Finding the share of Sn replaced by Pb that gives Sn2SeS (single layer) a chosen band gap

Which share of Sn replaced by Pb gives Sn2SeS (single layer) a band gap of 1.068 eV, within 0.007 eV? Runs with PBEsol in VASP 6.6.1 settle it. The available settings are 0, 25, 50, 75 and 100 %, and no others can be run.

A run at 100 % yields 1.313 eV.

Starting at the extreme setting left a value that is too high. Every remaining setting lies on one side. The next run uses 50 % and gives 1.071 eV. Close enough to the target. Search finished after two runs.